At which strain along [0001] under uniaxial stress does the mean nearest-neighbour distance of Al2In5As5P2 (R3m) come to 2.5561 Å, within 0.0010 Å? This is determined with MACE-MPA-0 in MACE. Computations were restricted to -1, 0, +1 and +2 %.

A first run at 0 % gives 2.5622 Å. Because stretching a crystal usually moves its atoms apart, a value that is too high calls for −1 %. This gives 2.5556 Å. The target of 2.5561 Å is thus met within tolerance, after two runs. An interpolation between the runs puts exactly 2.5561 Å at about −0.92 %.